**The biaxial strain in the (001) plane at which Cd3SnTe2Se2 (P4mm) reaches a target volume per atom**

For Cd3SnTe2Se2 (P4mm), we search for the biaxial strain in the (001) plane at which the volume per atom equals 25.5 Å³ within 0.1 Å³. All runs use LDA in CP2K. The set of possible settings consists of 0, +1, +2 and +3 % and nothing in between.

A first run at 0 % returns 25.2 Å³. The current result is too low. We use the fact that stretching a crystal usually gives it more volume and choose +2 % as the next setting. This run gives 25.9 Å³. Through the last two results, a straight line hits the target near +0.9 %. At +1 %, the nearest setting we can use, we get 25.5 Å³. This meets the target: at +1 %, the value is 25.5 Å³, close enough to 25.5 Å³ after three runs.